At which strain along [010] under uniaxial stress does the mean nearest-neighbour distance of Ta3WMo2 (Amm2) reach 2.7537 Å, within 0.0010 Å? I answer this question with PET-OMat-S calculations in UPET 0.3.1. For this question, I am limited to -2.25, -1.5, -0.75 and 0 %.

A run at 0 % comes first, and it yields 2.7447 Å. Since I began at an extreme setting and the value was too low, every remaining candidate lies on one side of it. I therefore move to −1.5 % and obtain 2.7638 Å. Fitting a straight line through the two latest runs, I estimate −0.71 %. At −0.75 %, the closest setting available, the value is 2.7542 Å. The result is close enough to the target, so I end the search after three runs.